**Finding the strain along [010] under uniaxial stress at which AlGaIn2SbAs3 (Pmm2) reaches a target mean nearest-neighbour distance**

At which strain along [010] under uniaxial stress does the mean nearest-neighbour distance of AlGaIn2SbAs3 (Pmm2) come to 2.548 Å, within 0.001 Å? This was determined from PET-OMAD-S calculations in UPET. Within this study, runs can be made at -2, -1, 0, +1 and +2 % and at no other setting.

A first calculation at +2 % results in 2.553 Å.

At this stage the result was too high. It is known that stretching a crystal usually moves its atoms apart, so +1 % was chosen next, giving 2.548 Å. This lies within the tolerance, and the search for 2.548 Å ended after two runs.